The aim here is to find the biaxial strain in the (001) plane at which ZrHfO4 (Cmmm) has a band gap of 3.47 eV, to within 0.02 eV, using LDA in FLEUR MaX-R8.1. The structures used here come from a prior relaxation with PBEsol. The choice is restricted to the settings -1.5, 0, +1.5 and +3 %, since runs are possible at these values only.

At 0 %, the starting point, the result is 3.57 eV.

Since the result is too high and the direction is not yet known, a second run at +1.5 % is needed. It yields 3.46 eV.

This meets the tolerance, and the search ends here, having taken two runs in total.

Interpolated between the runs, the exact target of 3.47 eV falls at approximately +1.36 %.